**A search over biaxial strain in the (001) plane for a given mean nearest-neighbour distance in TaWC (C2/m)**

We want to find the biaxial strain in the (001) plane at which TaWC (C2/m) has a mean nearest-neighbour distance of 2.124 Å, within 0.003 Å. The runs are done with PBE, using GPAW. We should keep in mind that runs can only be made at the following settings: -3.6, -2.4, -1.2 and 0 %.

A first run at -3.6 % yields 2.103 Å.

The value so far is too low. Since stretching a crystal usually moves its atoms apart, the next setting should lie on the side this indicates, and so we take -1.2 %, which gives 2.134 Å.

A linear estimate from the last two runs puts the target at roughly -2.0 %. The nearest setting is -2.4 %, which gives 2.118 Å.

No setting delivers a result within the tolerance. The target of 2.124 Å is bracketed by the adjacent settings -2.4 % and -1.2 %, but neither one is close enough. We therefore report -2.4 %, with 2.118 Å, as the nearest, and note that a linear estimate puts the target at about -1.9 %.

The table below lists every run described above, in the order in which they were made.

| strain (%) | mean nearest-neighbour distance (Å) |
|---|---|
| -3.6 | 2.103 |
| -1.2 | 2.134 |
| -2.4 | 2.118 |